We want to know the biaxial strain in the (111) plane for which the volume per atom of HfSiO4 (F-43m) comes to 23.710 Å³ within 0.030 Å³. Calculations with PBE, carried out in VASP, will tell us. Keep in mind that runs are available only at -1, 0, +1 and +2 %, so the answer has to be one of these values.

The first calculation, at 0 %, yields 23.349 Å³. Since the value is too low and stretching a crystal usually gives it more volume, there is no need to test settings on the other side. The next run, at +1 %, produces 23.531 Å³. Fitting a straight line through the last two runs, we expect the target at about +2.0 %, so the next run is at +2 %, the nearest possible setting. It gives 23.708 Å³. This lies within the tolerance of the target, so the search ends here.

Taken together, the calculations above make up the following list of runs, given in chronological order.

```
strain (%),volume per atom (Å³)
0,23.349
1,23.531
2,23.708
```